Search among 15 crystals that contain iridium for a maximum zone-centre phonon frequency without LO shift of 454 cm⁻¹, tolerance 10 cm⁻¹. Method: PBEsol in VASP, one candidate per run.

The candidates and their mean nearest-neighbour distance, as found in earlier calculations, are as follows.

| candidate | structure | mean nearest-neighbour distance (Å) |
|---|---|---|
| HfIrSb | half-Heusler | 2.712 |
| Cu2AgIr | P3m1 | 2.576 |
| Cs2LiIrC6N6 | Fm-3m | 1.616 |
| Al2CoIr | P4/mmm | 2.498 |
| IrPb | CsCl type | 2.900 |
| TiAlIrW | F-43m | 2.664 |
| Al3Cu2Ir | P4/mmm | 2.566 |
| IrTe2 | Pnnm | 2.659 |
| ScIrSb | P-62m | 2.722 |
| TiIr | Pmma | 2.653 |
| CuIr | NiAs type | 2.621 |
| MgIr2Ge | Heusler | 2.633 |
| AlCuIr2 | P4/mmm | 2.568 |
| IrSbTe | Pca2_1 | 2.646 |
| PdIr3 | Cu3Au type | 2.716 |

In earlier results for crystals that contain iridium, mean nearest-neighbour distance and maximum zone-centre phonon frequency without LO shift mostly move in opposite directions. A larger mean nearest-neighbour distance points to a lower maximum zone-centre phonon frequency without LO shift. The next candidate is picked on that basis.

First candidate: AlCuIr2. Its maximum zone-centre phonon frequency without LO shift is 325 cm⁻¹.

Too low. Next is a crystal with a smaller mean nearest-neighbour distance: Al2CoIr, at 2.498 Å. It gives 451 cm⁻¹.

This crystal fits the target 454 cm⁻¹. The search ends here, after two runs.